### The minimum direct gap as a selection criterion for crystals that contain selenium

The minimum direct gap is to be calculated with PBE in VASP 6.6.1, one crystal at a time, until one of 13 crystals that contain selenium is found with a value of 1.48 eV, within 0.07 eV.

The table below summarises the formation energy for each candidate, taken from earlier calculations.

\begin{tabular}{lrr}
\hline
candidate & structure & formation energy (eV/atom) \\
\hline
In2HgSe4 & I-4 & -0.461 \\
Tl2CdSe2O6 & R-3m & -0.929 \\
Pb5Te3SeS & I4mm & -0.437 \\
Ge2SnSe3 & Cm & -0.286 \\
Be3Cd3Se2S4 & P3m1 & -0.641 \\
CsInTeSe & Fmmm & -0.816 \\
Sn2SeS3 & Ima2 & -0.351 \\
Mg3TeSeS & Imm2 & -1.152 \\
Zn2Cd2TeSe3 & Pmm2 & -0.591 \\
Pb4Se3S & Pmmm & -0.559 \\
Sc2Sb2Te5Se & Pm & -0.727 \\
Mg8Te3Se2S3 & Pm & -1.136 \\
Cd7Te5Se2 & R3m & -0.492 \\
\hline
\end{tabular}

For crystals that contain selenium, earlier results suggest that the formation energy and the minimum direct gap mostly move in opposite directions. Candidates with a higher formation energy are therefore expected to have a smaller minimum direct gap.

The first run is for Pb5Te3SeS and gives 0.55 eV.

The value is too low. We move to a lower formation energy and take Sc2Sb2Te5Se (-0.727 eV/atom), which gives 0.91 eV.

Because the last result falls short of the target, CsInTeSe is taken next for its lower formation energy of -0.816 eV/atom. Its result is 1.52 eV.

That is within the tolerance, so this is the crystal the search was meant to find.